We next determine the biaxial strain in the plane normal to [001] that gives HgSe (zinc blende) a shortest interatomic distance of 2.667 Å, within 0.001 Å, through a series of PBEsol calculations in the unnamed plane-wave code. Runs are available at 0, +0.5, +1.5, +2.5 and +3 % and at no other settings.

The first run, at 0 %, gives 2.656 Å. The value so far is too low. Since stretching a crystal usually moves its atoms apart, the next run moved to +0.5 %, which gave 2.658 Å. Since the previous step had not gone far enough, we moved further in the same direction, to +1.5 %, which gives 2.662 Å. The direction was right, but the step was too small. A run at +2.5 % gives 2.667 Å. This is close enough to 2.667 Å to satisfy the tolerance, and the search stops at this point.